We searched for the strain along [010] under uniaxial stress that gave Si3Ge5Sn2 (Imm2) a band gap of 0.271 eV, within 0.010 eV. The calculations used r2SCAN in GPAW 26.7.0. The answer had to come from runs at -1.5, 0, +1.5 and +3 %. Those were the only settings allowed.

First we tried 0 %. That gave 0.495 eV. The value lay above the target. One run could not tell us which way to move. At +1.5 %, we got 0.418 eV.

We had moved the right way, though not enough. A run at +3 % gave 0.277 eV. This was within the tolerance. The search stopped.